For Ti3WSi3Ge (Pm), the biaxial strain in the (001) plane giving a density of states near the Fermi level of 0.45 states/eV per atom within 0.01 states/eV per atom is sought through r2SCAN+rVV10 calculations in VASP. Before the present calculations, each structure was relaxed with r2SCAN. The accessible settings are limited to -1.2, 0, +1.2 and +2.4 %.

Starting from +1.2 %, the result is 0.50 states/eV per atom. Above target after one run, the search continues at +2.4 %, with a result of 0.57 states/eV per atom. Next comes 0 %, the setting closest to the linear estimate of about +0.3 %. It gives 0.45 states/eV per atom. This value is within the tolerance, and the search stops here after three runs.